# Finding the biaxial strain in the (111) plane that gives Li3Sb (Fm-3m) the desired in-plane stress

This section follows a search for the biaxial strain in the (111) plane that brings the in-plane stress of Li3Sb (Fm-3m) to 1.163 GPa, with a tolerance of 0.200 GPa, based on PBE runs in VASP. Runs are available at -2.4, -1.2, +1.2 and +2.4 % and at no other settings, which means the setting in question can only be one of these.

The search begins at -1.2 %, where the result is -1.236 GPa. It is known that more stretching needs more tensile stress. With the current value too low, this pointed the search toward +2.4 %, and the run there gave 2.068 GPa.

From a straight line through the last two runs, the target should be reached at about +1.4 %. The next run is therefore made at +1.2 %, the nearest setting available, and gives 1.098 GPa. Since the value is within the tolerance, the search ends at this run, having used three runs in total.